The aim of this numerical experiment is to find the biaxial strain in the (001) plane at which the density of Al3Ag (P4/mmm) reaches 5.06 g/cm³, within 0.01 g/cm³, using PET-OMAD-S calculations in UPET 0.3.1. The setup permits computations at -3, -2, -1 and 0 %, and no further settings are included in the series.

A first calculation at 0 % gives a value of 4.86 g/cm³.

As the current result is too low and stretching a crystal usually lowers its density, the search continues on the side this indicates, with -1 %. That run gives 4.92 g/cm³.

From a straight line through the last two points, the target should lie at about -3.3 %. The closest setting that can be used is -3 %, which yields 5.05 g/cm³.

The result therefore agrees with the target of 5.06 g/cm³ within the tolerance, and no further runs are needed.